This section determines the biaxial strain in the (0001) plane at which the volume per atom of Si3Sn4C9 (P3m1) equals 13.86 Å³ to within 0.04 Å³, using rVV10 calculations in the unnamed code. Calculations can be carried out only at 0, +0.8, +1.6 and +2.4 %.

At 0 %, the first calculation yields 13.34 Å³. The current value is too low. It is known that stretching a crystal usually gives it more volume. The search therefore moves to +0.8 %, which yields 13.54 Å³. A straight line through the last two runs reaches the target at about +2.08 %. The nearest available setting, +2.4 %, gives 13.94 Å³. The target is enclosed by the runs at +0.8 % and +2.4 %. A run at +1.6 %, which lies between them, gives 13.74 Å³. The target, 13.86 Å³, lies between the results for +1.6 % and +2.4 %, which are neighbouring settings, but neither result is within the tolerance. The closest is +2.4 %, with 13.94 Å³. A linear interpolation between the two results reaches the target at about +2.08 %.